Among 10 crystals of space group P-4m2 that contain phosphorus, we look for a transverse speed of sound of 2.99 km/s, with a tolerance of 0.07 km/s. The transverse speed of sound is calculated with MACE-MPA-0 in MACE, one crystal after another. The mean atomic mass is already known for every candidate and is listed below.

\begin{tabular}{lr}
\hline
candidate & mean atomic mass (u) \\
\hline
Al3CuP2S2 & 33.8 \\
Ga2AsP & 61.3 \\
Al3BP2N2 & 22.7 \\
In3AgP2Se2 & 84.0 \\
GaInP2 & 61.6 \\
Al2PN & 24.7 \\
InB3P4 & 33.9 \\
AlInP2 & 50.9 \\
Al3CuP2Se2 & 45.5 \\
Al3CuP2Te2 & 57.7 \\
\hline
\end{tabular}

Among crystals of space group P-4m2 that contain phosphorus, a higher mean atomic mass has in earlier results mostly gone with a lower transverse speed of sound, and we use this to pick the next candidate.

The first candidate is Al3CuP2S2, and its transverse speed of sound comes out as 3.45 km/s.

Too high, so we pick a higher mean atomic mass. For Al3CuP2Se2, with 45.5 u, we get 3.03 km/s.

The search ends here, since this crystal is the one sought.